We seek the biaxial strain in the (0001) plane at which GaAlAs2 (P3m1) has a mean nearest-neighbour distance of 2.4354 Å, to within 0.0030 Å. The answer comes from PBEsol calculations run in GPAW. The accessible settings are limited to -2, -1, 0, +1 and +2 %.

The first setting tried is 0 %. It gives 2.4597 Å. Because stretching a crystal usually moves its atoms apart, the search can respond to a value that is too high in a definite way. It continues with -2 %. That run gives 2.4296 Å. With the target between the values at -2 % and 0 %, the search moves to -1 %. This run gives 2.4443 Å. No available setting meets the target of 2.4354 Å. The results for -2 % and -1 % lie on either side of it. -2 % comes closest, at 2.4296 Å. Linear interpolation places the target near -1.6 %.

The following table summarizes every run in chronological order.

| strain (%) | mean nearest-neighbour distance (Å) |
|---|---|
| 0 | 2.4597 |
| -2 | 2.4296 |
| -1 | 2.4443 |